**Searching among crystals of four elements for a crystal with a chosen formation energy**

Among 11 crystals of four elements, one with a formation energy of -0.41 eV/atom within 0.08 eV/atom is sought. The calculations use LDA in SIESTA 5.4.2, one candidate at a time.

Each candidate's mean nearest-neighbour distance, taken from earlier calculations, appears in the following table.

| candidate | structure | mean nearest-neighbour distance (Å) |
|---|---|---|
| BaSrZr2O6 | Amm2 | 2.193 |
| MgZnSn4O10 | Amm2 | 2.023 |
| TiW3Te3Se5 | P3m1 | 2.602 |
| TaMo3Te7Se | P3m1 | 2.698 |
| In4CuAg6Au | Cm | 2.826 |
| ZrHgSeO2 | P4/mmm | 2.318 |
| GaTlTeSe | Pm | 2.700 |
| InP2BrO4 | P4/mmm | 2.126 |
| CsZn4Bi2As | P4/mmm | 2.797 |
| Sc4AlInN6 | Pm | 2.171 |
| Li2AuAsS4 | P-42m | 2.293 |

In earlier results for crystals of four elements, mean nearest-neighbour distance and formation energy mostly rise together: a larger mean nearest-neighbour distance goes with a higher formation energy. This guides the choice.

1. The search begins with InP2BrO4, which gives -1.34 eV/atom.
2. Too low. Next is ZrHgSeO2, whose mean nearest-neighbour distance of 2.318 Å is larger, with a result of -1.92 eV/atom.
3. That is further from the target than before, so the mean nearest-neighbour distance of ZrHgSeO2 did not predict it well. The search continues. Since the result is too low, GaTlTeSe is chosen next for its larger mean nearest-neighbour distance of 2.700 Å, and it gives -0.43 eV/atom.

At -0.43 eV/atom, GaTlTeSe lies within the tolerance, so the search ends after three runs.